# Screen of crystals that contain potassium by minimum direct gap

For 10 crystals that contain potassium, the question is which one has a minimum direct gap of 1.75 eV, give or take 0.20 eV. The minimum direct gap of each candidate is calculated in turn with HSE06@PBE in GPAW 26.7.0. All structures were first relaxed with PBEsol, and these relaxed structures were used here.

The mean atomic mass is already known for every candidate and is listed below.

```
candidate	structure	mean atomic mass (u)
KNbO3	cubic perovskite	36.00
KTe	P-62m	83.35
KClO4	I4_1/a	23.09
CsKInAgCl6	P4_2/mmc	60.74
KAlO2	Fd-3m	24.52
K2Hg3Ge2S8	C2	72.11
K2NbSbO6	Pmm2	38.89
KCNO	Pbcm	20.28
RbKY2Cd2As4	Cm	82.69
KZnP	P-6m2	45.15
```

Earlier results for crystals that contain potassium show that those with a higher mean atomic mass mostly have a smaller minimum direct gap. This guides the choice of candidates. First in line is KNbO3, with a minimum direct gap of 4.06 eV. Since the value is above the target, a candidate with a higher mean atomic mass is chosen: CsKInAgCl6, at 60.74 u. Its result is 2.00 eV. That is too high, so a crystal with a higher mean atomic mass comes next: K2Hg3Ge2S8, with 72.11 u. It gives 3.02 eV. Contrary to the rule of thumb, K2Hg3Ge2S8 took the value further from the target. Clearly mean atomic mass does not decide everything, and the search continues. Since the value is above the target, a candidate with a higher mean atomic mass is chosen: KTe, at 83.35 u. Its result is 1.77 eV. This is the crystal that was looked for, so the search ends here.